At which biaxial strain in the (001) plane does Si7Ge (P-43m) have a density of 2.698 g/cm³, within 0.008 g/cm³? To be answered by PET-MAD-S 1.6 calculations in UPET. Runs are available only at -2.4, -1.2, 0, +1.2 and +2.4 %.

Initial setting 0 %, result 2.731 g/cm³. +1.2 % was chosen next because stretching a crystal usually lowers its density and the value so far is too high. It gives 2.693 g/cm³. The result is close enough to 2.698 g/cm³. Search ends.